For HfVN2 (P-6m2), we look for the biaxial strain in the (0001) plane that gives a mean nearest-neighbour distance of 2.1195 Å within 0.0020 Å. The mean nearest-neighbour distance is calculated with LDA, using GPAW. Runs can be done at -1.2, 0, +1.2 and +2.4 %, and at no other setting.

We start at 0 %. The result is 2.1060 Å. The next run uses +2.4 % and gives 2.1318 Å. This choice follows from two facts: the value so far is too low, and stretching a crystal usually moves its atoms apart.

A straight line through the last two runs reaches the target at about +1.3 %. The nearest available setting is +1.2 %, and it gives 2.1189 Å. This is within the tolerance, so the search ends.